Among 12 crystals that contain indium, the aim was to find one whose longitudinal speed of sound is 3.71 km/s, give or take 0.10 km/s. Each candidate was calculated in turn with PBEsol, using the unnamed plane-wave code. The table below lists each candidate together with its mean atomic mass, known beforehand.

| candidate | mean atomic mass (u) |
|---|---|
| LuGa2InO6 (P-3m1) | 52.5 |
| BaInIO2 (Cmcm) | 82.2 |
| GaInAs2 (R3m) | 83.6 |
| In5Sb3As2 (Imm2) | 108.9 |
| ZrInNi2 (P6_3/mmc) | 80.9 |
| Al3Ga2InP6 (Cm) | 43.4 |
| GaIn4As2P3 (Imm2) | 77.2 |
| ScAlGaInO6 (R3) | 35.2 |
| In2Au2Sn (P-3m1) | 148.5 |
| GaIn2As3 (P3m1) | 87.4 |
| AlIn3N4 (R3m) | 53.4 |
| Al2Ga3InSb6 (Cm) | 92.4 |

Earlier results for crystals that contain indium show that those with a higher mean atomic mass mostly have a lower longitudinal speed of sound, and I used that to guide the choice.

For AlIn3N4, the first candidate, the longitudinal speed of sound came out as 6.03 km/s.

With the result too high, I turned to Al2Ga3InSb6, which has a higher mean atomic mass (92.4 u), and obtained 4.11 km/s.

Drawing a straight line through the two latest results gives about 100.5 u for the mean atomic mass. In5Sb3As2, at 108.9 u, is the nearest of the remaining crystals, and its result was 3.69 km/s.

So this is the crystal in question, and the search ended after three runs.